# Crystals that contain nitrogen: picking a crystal by its elastic constant C11

We search 16 crystals that contain nitrogen for an elastic constant C11 of 261.2 GPa within 20.0 GPa, computing one candidate at a time with PET-OMAD-S in UPET.

The table below lists the formation energy of each candidate, taken from earlier calculations.

```
candidate         formation energy (eV/atom)
Ti2WN3 (I4/mmm)                      -1.3019
In3P2N (I-4m2)                       -0.0301
VWN (P4/nmm)                         -0.4775
Ta2NbCN2 (P-6m2)                     -1.0218
Al3InN4 (I4/mmm)                     -0.8225
In2PN (P-4m2)                         0.0263
Ge3N4 (P31c)                         -0.2026
Ba2N (R-3m)                          -0.5049
Si3N4 (P31c)                         -1.2561
SiGe5N8 (I-4)                        -0.3193
Zr2Hf3N5 (R-3m)                      -1.9621
GaInSb2N4 (P3m1)                      0.3025
GaInB2N4 (R3m)                       -0.2660
Ga7P3N4 (R3m)                        -0.2957
HfTiMoN3 (P3m1)                      -1.3749
ZrTiVN3 (I4mm)                       -1.6254
```

Earlier results for crystals that contain nitrogen show that a higher formation energy mostly goes with a lower elastic constant C11. We use this to choose the next candidate. First you compute VWN and get 474.3 GPa. Since the value exceeds the target, GaInSb2N4 comes next, with a higher formation energy of 0.3025 eV/atom. It gives 93.6 GPa. A straight line through the two latest results reaches the target at a formation energy of about -0.0409 eV/atom. The best match left is In3P2N (-0.0301 eV/atom), and it yields 143.3 GPa. To raise the value, you take SiGe5N8, with a lower formation energy (-0.3193 eV/atom), and obtain 275.1 GPa. The value is close enough to 261.2 GPa, so this crystal is the answer.